What biaxial strain in the (0001) plane gives BaRuO3 (P6_3/mmc) the volume per atom we are after

To find the biaxial strain in the (0001) plane at which BaRuO3 (P6_3/mmc) has a volume per atom of 12.98 Å³ (within 0.04 Å³), I did a series of PET-OMAD-S runs with UPET 0.3.1. We can run at -1.5, 0, +1.5 and +3 %, but not at anything in between or beyond those.

To begin with I did a run at 0 % and got 13.24 Å³. So far the value had come out too high. As stretching a crystal usually gives it more volume, the sensible next step was -1.5 %, and that run gave 12.98 Å³. That falls within the tolerance, so no further runs were needed.